To find which of 11 crystals that contain yttrium reaches a Young's modulus of 58.40 GPa within 10.00 GPa, we ran PET-OMat-S calculations in UPET 0.3.1, one candidate at a time.

The table below lists the formation energy of each candidate, taken from earlier calculations.

| candidate | structure | formation energy (eV/atom) |
|---|---|---|
| Y3TiN4 | Cmmm | -1.6807 |
| YAl2GaN4 | Cm | -1.0723 |
| Y2MgSiS6 | P-6m2 | -1.2800 |
| LiYTa | P6_3/mmc | 0.4531 |
| YSc2AlN4 | Cmmm | -1.6190 |
| Y2Pt2BiSb | R3m | -1.1126 |
| YRh2ReSi2 | Cmmm | -0.7268 |
| Y2ScInN4 | P2/m | -1.2888 |
| YScGaN3 | P3m1 | -1.1862 |
| Y2Fe3Ru3Si4 | P2/m | -0.6090 |
| YPbBi2 | P4/mmm | -0.3388 |

For crystals that contain yttrium, earlier results indicated that the Young's modulus is mostly lower where the formation energy is higher. The choice was guided by this. The search began with YRh2ReSi2. Its Young's modulus was 239.32 GPa. Too high. The next candidate, LiYTa, had a higher formation energy of 0.4531 eV/atom and came out at 53.70 GPa. The result was within the tolerance, and the search ended with this crystal.